For MgTi2O4 (spinel), the pressure was sought at which the density equalled 4.139 g/cm³ to within 0.010 g/cm³. The density was calculated with r2SCAN using VASP. No settings other than 0, 2.5, 5 and 10 GPa could be used for the runs.

A first calculation was carried out at 0 GPa and gave 4.035 g/cm³. The current value was too low, and because pressure raises the density, the search turned to the side this implied. At 5 GPa the result was 4.138 g/cm³. This met the target of 4.139 g/cm³ within the tolerance, and no further runs were made.